Our task is to find the strain along [010] under uniaxial stress at which Ta2Nb4AsP5 (Cm) has a density of 8.47 g/cm³, within 0.01 g/cm³. We shall do this by running PBEsol calculations in GPAW. Each calculation has to use one of the settings listed here: -2, -1, 0, +1 and +2 %.

A first run at 0 % returns 8.44 g/cm³. So far the value is too low. Since stretching a crystal usually lowers its density, the next setting to try is -2 %, which gives 8.50 g/cm³. Fitting a straight line to the last two runs puts the target at about -1.0 %. Running at the nearest available setting, -1 %, we obtain 8.47 g/cm³. This lies within the tolerance, so the search is finished after three runs.